Here is how I found the share of Se replaced by S at which GeSe (single layer) has an electron affinity of 3.492 eV, to within 0.006 eV. All runs were done with LDA in GPAW. Bear in mind that the calculations can be set up at 0, 25, 50, 75 and 100 % and at no other settings.

At 100 %, the first calculation came out at 3.465 eV. Because the run at the end of the range already gave too low a value, the remaining candidates all lay on one side of it. Of those, 75 % was next, and it gave 3.496 eV. Since this lies within the tolerance, the search was complete after two runs.